# The biaxial strain in the (100) plane at which TaP (I4_1md) attains a chosen in-plane stress

Here the question is at which biaxial strain in the (100) plane the in-plane stress of TaP (I4_1md) comes to −11.157 GPa (within 1.000 GPa). Calculations with vdW-DF-cx in SIESTA 5.4.2 provide the answer. Runs are available at -3, -1.5, +1.5 and +3 % and at no other settings.

Our first calculation was done at +1.5 %. It yields 4.736 GPa. The value so far is too high. Since more stretching needs more tensile stress, the next run moved to −1.5 %, which gave −5.343 GPa. The linear estimate based on the last two runs is about −3.2 %. Running at −3 %, the nearest setting on offer, gives −10.699 GPa. This is close enough to −11.157 GPa to satisfy the tolerance, and the search stops at this point.

We list the complete sequence of runs below, from first to last.

\begin{tabular}{lr}
\hline
strain (\%) & in-plane stress (GPa) \\
\hline
1.5 & 4.736 \\
-1.5 & -5.343 \\
-3 & -10.699 \\
\hline
\end{tabular}